Here is our question. At which share of W replaced by Mo does the maximum zone-centre vibration frequency of WTeSe (single layer) reach 361.5 cm⁻¹, within 2.0 cm⁻¹? We answer it with Stillinger-Weber calculations in LAMMPS. Keep in mind that only a few settings are available. They are 0, 33.3, 66.7 and 100 %.

First we try 66.7 %. We obtain 371.4 cm⁻¹. We are too high. A single run cannot show the right direction. The second run, at 33.3 %, gives 361.1 cm⁻¹.

We have hit the target within the tolerance. The search is over. We can also estimate the exact setting. Interpolating between the runs, exactly 361.5 cm⁻¹ is reached at about 34.6 %.